The task was to find a crystal with a longitudinal speed of sound of 4.099 km/s, within 0.200 km/s, among 9 crystals of space group P3m1. Calculations used SevenNet-0 in SevenNet, one crystal after another. Earlier work had computed the mean nearest-neighbour distance for all candidates. The values follow.

```
candidate   mean nearest-neighbour distance (Å)
NbSi5C6                                    1.91
FeNiPt                                     2.51
AlGaInN3                                   1.97
ScAlInN3                                   2.19
CoNiPd                                     2.51
MgHg7O8                                    2.21
Mg3HgSe2S2                                 2.52
In3SbAs2                                   2.70
Ti2Si3C5                                   1.93
```

Among crystals of space group P3m1, a larger mean nearest-neighbour distance had mostly gone with a lower longitudinal speed of sound in earlier results. We used this to choose.

1. First came In3SbAs2. Its longitudinal speed of sound was 3.269 km/s.
2. The value fell short, so we moved to a smaller mean nearest-neighbour distance. Mg3HgSe2S2, at 2.52 Å, gave 4.137 km/s.

That was within the tolerance, so this crystal was the one sought. No more crystals were tried.